**Degree of spin polarisation near the Fermi level of crystals of space group Fmm2: selection of a candidate**

The aim is to find which of 10 crystals of space group Fmm2 has a degree of spin polarisation near the Fermi level of 64 %, within 3 %. The degree of spin polarisation near the Fermi level is calculated for one candidate at a time with PBEsol in GPAW 26.7.0.

The mean atomic mass of each candidate is already known and is listed below.

| candidate | mean atomic mass (u) |
|---|---|
| Tl2OsBr3Cl3 | 105 |
| Na2OsBr3Cl3 | 65 |
| Rb2OsBr3Cl3 | 79 |
| Co5Cu3 | 61 |
| FeCoNi2B2 | 42 |
| K2OsBr3Cl3 | 68 |
| Co7Pt | 76 |
| Cs2OsBr3Cl3 | 89 |
| MnFe3B2 | 41 |
| CoNi3B2 | 43 |

For crystals of space group Fmm2, earlier results indicate that the degree of spin polarisation near the Fermi level is mostly higher when the mean atomic mass is higher. This rule guided the next choice. For the first candidate, FeCoNi2B2, the result is 36 %. The value is below the target, and Co5Cu3, with a higher mean atomic mass of 61 u, is tried next. It gives 66 %. Co5Cu3 gives 66 % and meets the target after two runs.